To find the biaxial strain in the (10-10) plane at which ScAlO3 (R32) has a volume per atom of 10.334 Å³ (within 0.020 Å³), I ran a series of PBE calculations with VASP. Runs are only possible at -1.5, -0.75, 0, +0.75 and +1.5 %, so the answer has to come from one of those settings.

The search begins at −0.75 %, which gives 10.244 Å³. Because stretching a crystal usually gives it more volume, a result that is too low points toward +0.75 %. Running that setting gives 10.437 Å³. A linear estimate from the last two results points to roughly −0.05 %. Running at 0 %, the nearest setting to that, gives 10.339 Å³. The result is within the tolerance, which ends the search after three runs.